The aim is to locate the share of Se replaced by S for which the lattice parameter a of PbSe (rock salt) comes to 5.967 Å within 0.010 Å, using PBEsol in VASP 6.6.1. The calculations can only be done at 0, 25, 50, 75 and 100 %, not at values in between.

A first calculation at 0 % comes out at 6.106 Å. The first run used the setting at the very end of the range, and its result was too high, so the search continued with the settings on the only side left, beginning with 50 %. It gave 6.012 Å. A straight line through the last two runs reaches the target at about 74 %. The nearest available setting is 75 %, which gives 5.961 Å. This is close enough to the target of 5.967 Å, and the search ends after three runs.